Which of 9 crystals that contain hafnium has a density of states near the Fermi level of 0.54 states/eV per atom, within 0.02 states/eV per atom? The density of states near the Fermi level is calculated with optB88-vdW in Quantum ESPRESSO 7.5, one candidate at a time. Before these calculations, the structures had been relaxed with PBEsol. Each candidate's mean atomic mass is already available. The table shows it:

| candidate | structure | mean atomic mass (u) |
|---|---|---|
| Hf2Nb2N3 | R3m | 83.5 |
| Zr2Hf2N3 | R3m | 83.1 |
| Zr2HfN3 | Immm | 67.2 |
| Zr2HfTiN2 | Amm2 | 72.8 |
| HfSi2 | fluorite | 78.2 |
| HfSi2 | Cmcm | 78.2 |
| HfB2 | P6/mmm | 66.7 |
| Zr2HfRuN2 | Amm2 | 81.7 |
| HfSi2 | P6/mmm | 78.2 |

Earlier work on crystals that contain hafnium links mean atomic mass to density of states near the Fermi level. A higher mean atomic mass mostly comes with a higher density of states near the Fermi level. The choice of candidates follows this.

The first candidate is HfSi2 (Cmcm). Its density of states near the Fermi level comes out at 0.22 states/eV per atom.

This is too low. The next candidate should have a higher mean atomic mass. Hf2Nb2N3, at 83.5 u, gives 0.54 states/eV per atom.

Its result meets the target of 0.54 states/eV per atom. This crystal is the answer.